Search over biaxial strain in the (0001) plane for a chosen minimum direct gap of MoS2 (P6_3/mmc)

The minimum direct gap of MoS2 (P6_3/mmc) was to be brought to 2.22 eV, within 0.01 eV, by choosing the biaxial strain in the (0001) plane. Each run used HSE06 in PySCF. All structures were taken from prior relaxations with PBE+D3(BJ). Runs were possible only at 0, +0.75, +1.5 and +2.25 %.

A first calculation at 0 % returned 2.32 eV. Since the opening run sat at the edge of the available settings and came out too high, only one direction was left to search. +0.75 % followed and returned 2.22 eV. The tolerance was met at this point, and the search for 2.22 eV was complete.